Out of 14 crystals of two elements, the goal is one with a volume per atom of 24.5 Å³, within 0.6 Å³. Candidates are calculated one after another with LDA in CP2K. For each candidate the mean atomic mass is already available:

| candidate | mean atomic mass (u) |
|---|---|
| LaCu5 (P6/mmm) | 76.1 |
| ZnNi (CsCl type) | 62.0 |
| Mg2Si (antifluorite) | 25.6 |
| Al3Ni (R-3m) | 34.9 |
| Cu2C (antifluorite) | 46.4 |
| YN (P6_3/mmc) | 51.5 |
| Si2Ge (P3m1) | 42.9 |
| Sb8Te9 (R-3m) | 124.9 |
| Al2O3 (C2/m) | 20.4 |
| SiC (wurtzite) | 20.0 |
| Ge3Sn (P3m1) | 84.1 |
| TeSe2 (C2) | 95.2 |
| Ga5Cd (P-6m2) | 76.8 |
| ScSb (rock salt) | 83.4 |

Among crystals of two elements, a higher mean atomic mass has mostly gone together with a larger volume per atom in earlier results, and we can use that to pick candidates. For Al3Ni, the first one tried, the volume per atom is 13.6 Å³. The result is below the target, so I moved to a crystal with a higher mean atomic mass, namely Ge3Sn (84.1 u). That gives 24.5 Å³. So this crystal is the one, found after two runs.